At what biaxial strain in the (001) plane would the density of Zr3HfO8 (Pm) reach 7.07 g/cm³, within 0.02 g/cm³? Calculations with PBEsol in GPAW were used to find out. Only a fixed set of settings was available for the simulations: -2.4, -1.2, 0, +1.2 and +2.4 %.

Starting at 0 %, the calculation returned 6.88 g/cm³. The value so far was too low. Since stretching a crystal usually lowers its density, the next run used -1.2 %, which gave 6.97 g/cm³. According to a linear estimate from the last two points, the target lay at about -2.5 %. The run at -2.4 %, the nearest setting, gave 7.07 g/cm³. That was close enough to 7.07 g/cm³, and the search ended after three runs.

Each run mentioned above is listed here in the order in which it was done.

| strain (%) | density (g/cm³) |
|---|---|
| 0 | 6.88 |
| -1.2 | 6.97 |
| -2.4 | 7.07 |